Goal: find the biaxial strain in the (001) plane that brings the volume per atom of NiAsSe3 (C2/m) to 20.799 Å³, give or take 0.020 Å³. Method: rev-vdW-DF2, code: VASP 6.6.1. Only -3.6, -2.4, -1.2 and 0 % are available as settings for a run.

We start at −1.2 % and get 20.878 Å³. Our last value was too high, and since stretching a crystal usually gives it more volume, we know where to look next. The run at −2.4 % gives 20.788 Å³. That meets the target of 20.799 Å³ within the tolerance, so no further runs are needed. If we interpolate between the runs, the setting for exactly 20.799 Å³ comes out near −2.25 %.